Which pressure gives RuO2 (rutile) a lattice parameter a of 4.4560 Å, within 0.0020 Å, is determined here by calculations with PBEsol in CP2K. Runs could be performed at 0, 1.5, 3 and 4.5 GPa and at no other settings.

At 0 GPa, the first run yields 4.4809 Å. The value so far was too high. Since pressure usually shortens the lattice parameters, the next run moved to 3 GPa, which gave 4.4612 Å.

The direction was right, the distance not. At 4.5 GPa, further along, the value is 4.4517 Å. Although the results for 3 GPa and 4.5 GPa enclose the target of 4.4560 Å, neither lies within the tolerance, and no setting between them is available. The nearer one, 4.5 GPa, gives 4.4517 Å. Interpolating linearly suggests a setting of about 3.8 GPa.

All of the runs just described appear in the table below, arranged in the order they were performed.

| pressure (GPa) | a (Å) |
|---|---|
| 0 | 4.4809 |
| 3 | 4.4612 |
| 4.5 | 4.4517 |